Strain along [100] under uniaxial stress needed to reach a target uniaxial stress for ZrTa2C3 (I4/mmm)

Using SevenNet with SevenNet-0, we look for the strain along [100] under uniaxial stress at which the uniaxial stress of ZrTa2C3 (I4/mmm) comes to 6.712 GPa, to within 0.700 GPa. At settings other than -2.4, -1.2, +1.2 and +2.4 %, no runs can be done.

At +1.2 %, the first run gives 3.584 GPa. Next is +2.4 %, chosen because more stretching needs more tensile stress and the value so far is too low. It gives 7.122 GPa. This falls within the tolerance, so the search for 6.712 GPa ends with two runs. By interpolation, the setting for exactly 6.712 GPa is roughly +2.26 %.